The target is a volume per atom of 22.89 Å³ for SiGe (Cm), with a tolerance of 0.05 Å³. The setting varied is the biaxial strain in the (001) plane. Each run uses GFN1-xTB in tblite 0.8.0. The set of possible settings was limited to -1.6, -0.8, 0, +0.8 and +1.6 %.

Run one is at 0 %, with a result of 23.13 Å³. The value obtained so far is too high. Since stretching a crystal usually gives it more volume, the search moves to -1.6 %. This run gives 22.64 Å³. The last two runs suggest, on a straight line, a setting of about -0.78 %. The closest available choice is -0.8 %, which gives 22.88 Å³. The result is within the tolerance. No further runs are needed.

The table below lists all runs described above, in the order in which they were made.

| strain (%) | volume per atom (Å³) |
|---|---|
| 0 | 23.13 |
| -1.6 | 22.64 |
| -0.8 | 22.88 |